Selection from films that contain aluminium by ionisation energy

Using SIESTA with WC, the ionisation energy was computed candidate by candidate to find which of 9 films that contain aluminium comes to 4.3 eV within 0.1 eV. Prior to computing the properties, each structure was relaxed with PBEsol. The band gap of each candidate, known from earlier calculations, is listed in the following table.

\begin{tabular}{lrrr}
\hline
candidate & crystal structure & film & band gap (eV) \\
\hline
AlGa4AsP4(11-20) & R3m & 7.8 Å & 1.13 \\
Ga3AlAs4(11-20) & P3m1 & 8.0 Å & 1.45 \\
AlCuO2(11-20) & P6\_3/mmc & 4.3 Å & 1.40 \\
AlB2N3(100) & I-4m2 & 8.1 Å & 1.49 \\
Al5GaN6(10-10) & P31m & 14.1 Å & 3.04 \\
AlGaPN(11-20) & P3m1 & 7.0 Å & 1.11 \\
Al2O3(100) & C2/m & 17.2 Å & 4.24 \\
Al2TeC(11-20) & R3m & 9.1 Å & 0.40 \\
AlInO3(11-20) & R3m & 4.9 Å & 1.18 \\
\hline
\end{tabular}

The choice of candidates was guided by earlier results for films that contain aluminium, in which those with a larger band gap mostly show a higher ionisation energy.

1. First in line is AlB2N3(100), yielding 5.4 eV.
2. The value lies above the target. The search therefore moves to Al2TeC(11-20), whose band gap of 0.40 eV is smaller, and obtains 4.3 eV.

The search thus ends with this crystal, which meets the target within the tolerance.